The question is this. At which share of Te replaced by S does the film height of Sb4Te3Se3 (single layer) reach 10.89 Å, within 0.02 Å? Calculations with LDA in VASP 6.6.1 will answer it. Only the settings 0, 16.7, 50, 83.3 and 100 % can be computed. Values between them are not available.

We begin at 16.7 %. The result is 11.33 Å. The value is above the target. The direction to move is not yet known, so we try 0 %. The result is 11.78 Å. The direction was wrong. We reverse and try 50 %, which yields 10.88 Å. The result is close enough to 10.89 Å. The search is complete after three runs. By interpolation, the setting for exactly 10.89 Å is about 49.3 %.